Screening crystals of space group R3m for a target transverse speed of sound

Worked exercise: from a list of 16 crystals of space group R3m, identify one with a transverse speed of sound of 2.58 km/s, give or take 0.10 km/s. The calculations use SevenNet-0 in SevenNet 0.13.0 and are done one by one.

The following table lists the mean nearest-neighbour distance of the candidates, as found in earlier calculations.

| candidate | mean nearest-neighbour distance (Å) |
|---|---|
| AlGaO3 | 1.9078 |
| In2SbP | 2.6530 |
| Si6GeSnC6 | 1.9450 |
| GeSn3TeS7 | 2.5449 |
| Al3InSb2P2 | 2.4950 |
| Sc3GaInN5 | 2.2350 |
| MgZn4O5 | 2.0005 |
| SiGe9 | 2.4644 |
| Sc2AlGa2N5 | 2.1445 |
| Al2In3As4P | 2.5450 |
| Zr2Hf2NbN5 | 2.2457 |
| V2GeC | 2.1908 |
| Mg4Zn4Se3S5 | 2.4229 |
| MoSn3TeS7 | 2.5380 |
| ZrTaC | 2.2285 |
| TaSi7C8 | 1.9012 |

In earlier results for crystals of space group R3m, those with a larger mean nearest-neighbour distance have mostly had a lower transverse speed of sound, so we choose candidates with this in mind.

For the first candidate, ZrTaC, we obtain a transverse speed of sound of 2.26 km/s. The target has not been reached, and so the next choice is Sc2AlGa2N5, with a smaller mean nearest-neighbour distance (2.1445 Å). This gives 4.18 km/s. The result is above the target. The next candidate should have a larger mean nearest-neighbour distance, and V2GeC, at 2.1908 Å, gives 2.65 km/s. That matches the target of 2.58 km/s, so this crystal is the one sought.